## Finding the biaxial strain in the (10-10) plane that gives Sc3AlN4 (R-3m) a chosen band gap

At which biaxial strain in the (10-10) plane does the band gap of Sc3AlN4 (R-3m) reach 0.244 eV, within 0.005 eV? This section answers the question with PW91 calculations in FLEUR MaX-R8.1. For the structure relaxation, PBEsol was used, which is not the method behind the values shown here. Calculations are available at -0.75, 0, +0.75 and +1.5 % and at no other settings.

The search begins with a run at −0.75 %, which gives 0.197 eV. The first run was made at an extreme setting, and the result was below the target. This leaves settings on one side only. We therefore try 0 % next and obtain 0.241 eV. With this result close enough to 0.244 eV, the search ends after two runs.